A search over pressure for the wanted mean nearest-neighbour distance of Si5Ge7 (Cm)

The goal is a mean nearest-neighbour distance of 2.372 Å for Si5Ge7 (Cm), within 0.001 Å. We look for the pressure that gives it. The runs use PET-OMAD-S in UPET 0.3.1. The catch is that runs exist for 0, 1, 2 and 3 GPa and for nothing in between.

The first run is at 0 GPa. It gives 2.392 Å. Right now we are too high. From physics, pressure usually brings the atoms closer together. So the next run should use 1 GPa. That run gives 2.382 Å. The last two runs define a straight line. That line reaches the target around 2.0 GPa. So we go to 2 GPa, which gives 2.372 Å. That result falls inside the tolerance. The search ends here, with three runs in total.